Finding the biaxial strain in the (001) plane at which Si3Ge2 (C2/m) reaches a target volume per atom

Goal: find the biaxial strain in the (001) plane that gives Si3Ge2 (C2/m) a volume per atom of 20.447 Å³, to within 0.050 Å³. Method: Tersoff in LAMMPS 22 Jul 2025. The available settings are -2, -1, 0, +1 and +2 %. No other values can be run.

The search begins at 0 %, where the value is 21.015 Å³. The current result is too high. We know that stretching a crystal usually gives it more volume. So we move to −1 %. The result there is 20.747 Å³. The last two runs define a straight line. It meets the target at roughly −2.1 %. At −2 %, the nearest setting, we get 20.482 Å³. This is within the tolerance. The search ends after three runs.